To identify which of 9 crystals of the NiAs type reaches a maximum zone-centre phonon frequency without LO shift of 355 cm⁻¹, within 6 cm⁻¹, the candidates are calculated in turn with vdW-DF-C09 in SIESTA.

Each candidate is listed below with its mean atomic mass, known in advance.

```
candidate,mean atomic mass (u)
TiS,40
TiSi,38
SiGe,50
TiGe,60
NiTe,93
TiSn,83
CoSe,69
TiSe,63
MnTe,91
```

Earlier results for crystals of the NiAs type show that a higher mean atomic mass mostly goes with a lower maximum zone-centre phonon frequency without LO shift. This is used to guide the choice.

For TiGe, taken first, the maximum zone-centre phonon frequency without LO shift is found to be 326 cm⁻¹. The value lies below the target. The next candidate, SiGe, has a lower mean atomic mass (50 u) and yields 244 cm⁻¹. For SiGe, the value departs from the target against expectation. Evidently more than the mean atomic mass matters, and further candidates are calculated. As the value is too low, TiSi is calculated next, its mean atomic mass being lower at 38 u. The result is 441 cm⁻¹. The last two results, joined by a straight line, suggest a mean atomic mass of about 43 u. Among those left, TiS (40 u) is closest, and it gives 359 cm⁻¹. This crystal is therefore the one sought, and the search is ended.